Among 8 crystals that contain phosphorus, I searched for one with a band gap of 0.482 eV, within 0.060 eV. The calculations used WC+SOC in GPAW, one candidate per run. The structures were not relaxed with the method used here. That step was done with PBE.

Below is the mean atomic mass of each candidate, known before the search.

```
candidate,structure,mean atomic mass (u)
Ga2InP3,P6_3mc,57.9
Ga2AsP,P3m1,61.3
Ga2AsP,R3m,61.3
Al2AsP,P3m1,40.0
In2AsP,P3m1,83.9
GaP,zinc blende,50.3
LaZnPO,P4/nmm,62.8
Ga3SbAsP,Imm2,72.8
```

Among crystals that contain phosphorus, a higher mean atomic mass mostly goes with a smaller band gap. That is what earlier results show. It guided my choice here.

The first candidate is In2AsP. Its band gap comes out as 0.000 eV.

This falls short. Ga3SbAsP has a lower mean atomic mass, 72.8 u, so I tried it next. It gives 0.000 eV.

That is too low. So the next candidate has a lower mean atomic mass: Ga2AsP (P3m1), at 61.3 u. It gives 0.555 eV.

Joining the last two results with a straight line, the target falls at a mean atomic mass of about 62.8 u. Of the remaining crystals, LaZnPO is closest, at 62.8 u. It gives 0.521 eV.

This is the one. The search among the crystals stops here.